Exercise: find the pressure for which the lattice parameter c of Zn4PbSe5 (I4/mmm) equals 26.325 Å to within 0.030 Å. We use PBEsol, as implemented in VASP. The allowed settings are 0, 2, 4 and 6 GPa, and no others.

A first calculation at 0 GPa yields 26.911 Å. The value so far is too high. We know that pressure usually shortens the lattice parameters. This tells us which side to search. The next setting is 2 GPa, and it gives 26.694 Å. We draw a straight line through the last two results. It meets the target near 5.4 GPa. We run at 6 GPa, the closest setting, and get 26.319 Å. The value matches the target within the tolerance. The search is complete after three runs.